# Selecting among crystals that contain germanium by band gap

The aim is to find, among 9 crystals that contain germanium, one whose band gap equals 2.03 eV within 0.10 eV. Candidates are calculated one at a time with LDA, using GPAW 26.7.0. The geometries entering these calculations had been relaxed with PBEsol.

For each candidate, the mean atomic mass is available in advance, as listed below.

| candidate | mean atomic mass (u) |
|---|---|
| ZrHf2GeO8 (P2/m) | 54.1 |
| Ge2SnPb2C (I-4m2) | 115.1 |
| SiGe (P-6m2) | 50.4 |
| Ge5SnPb6 (P3m1) | 143.8 |
| Ge2SnO6 (C222) | 40.0 |
| LaPt2SiGe (Pmm2) | 126.0 |
| WSiGe2O8 (P3m1) | 40.4 |
| Mg4Si2GeSnO12 (P1) | 26.8 |
| Ni3Ge2 (P-6m2) | 64.3 |

Earlier results for crystals that contain germanium link a higher mean atomic mass to a smaller band gap in most cases, and the candidates are chosen accordingly.

WSiGe2O8 is calculated first and gives a band gap of 0.00 eV. To raise the result, we select Mg4Si2GeSnO12, with a lower mean atomic mass of 26.8 u. Its value is 2.79 eV. A straight line through the last two results puts the target at a mean atomic mass of about 30.5 u. Of the remaining candidates, Ge2SnO6 comes nearest (40.0 u), and it gives 2.44 eV. The results indicate that the wanted crystal should have a mean atomic mass between 40.0 u and 40.4 u, in line with the rule used to select candidates. None of the candidates not yet computed lies in this range. The closest value obtained was 2.44 eV, for Ge2SnO6, with 2.03 eV as the target. The search comprised three runs in total.